Biaxial strain in the (001) plane required for a target strain normal to the plane in KNa3Ga6 (I4mm)

At which biaxial strain in the (001) plane does the strain normal to the plane of KNa3Ga6 (I4mm) come to 0.706 %, within 0.100 %? Calculations with LDA in the unnamed code answer this. Only the settings -3, -1.5, +1.5 and +3 % can be used for the calculations.

Starting at −3 %, the calculation gives 1.424 %. With the result too high, the choice of the next setting follows from the fact that a crystal that is stretched in a plane usually gets thinner across it. Running +1.5 % gives −0.536 %.

A linear estimate from the last two runs puts the target at about −1.4 %. We run the nearest available setting, −1.5 %, and get 0.674 %. This is within the tolerance, so the search ends here after three runs.